Finding the biaxial strain in the (11-20) plane that gives Na3Sb (P6_3/mmc) a chosen band gap

We look for the biaxial strain in the (11-20) plane that brings the band gap of Na3Sb (P6_3/mmc) to 0.438 eV, allowing a tolerance of 0.010 eV. The calculations use LDA in GPAW. We take the structures as relaxed with PBEsol, a separate method from the one behind the tabulated values. Calculations are available only at -2.4, -1.2, 0, +1.2 and +2.4 %, so the answer has to be one of these settings.

At 0 %, the starting point, the result is 0.376 eV. The value is below the target. With only one point we cannot tell the direction, so we try +1.2 % as well, which gives 0.294 eV.

From a straight line through the two latest points, the target should lie at roughly -0.9 %. A run at -1.2 %, the nearest setting to this, yields 0.410 eV. That was in the right direction but fell short, so the next run is at -2.4 %, further along, which gives 0.445 eV. With 0.445 eV at -2.4 %, the target of 0.438 eV is met, after four runs.

All of the calculations mentioned so far appear below, listed in the order in which they were run.

\begin{tabular}{lr}
\hline
strain (\%) & band gap (eV) \\
\hline
0 & 0.376 \\
1.2 & 0.294 \\
-1.2 & 0.410 \\
-2.4 & 0.445 \\
\hline
\end{tabular}